For SiGeO4 (P2_1) I look for the strain along [100] under uniaxial stress that brings the density to 3.016 g/cm³ within 0.008 g/cm³. The runs are SevenNet-l3i5 calculations done in SevenNet. Only the settings -3, -1.5, 0, +1.5 and +3 % are open to calculation.

The first run, at +3 %, gives 2.855 g/cm³.

With the value too low at this point, I use the fact that stretching a crystal usually lowers its density. Accordingly I run +1.5 % next, which gives 2.894 g/cm³.

Drawing a straight line through the two latest results, I expect the target at roughly −3.2 %. The nearest setting I can use is −3 %. It gives 3.018 g/cm³.

This meets the target of 3.016 g/cm³ within the tolerance, so no further run is needed.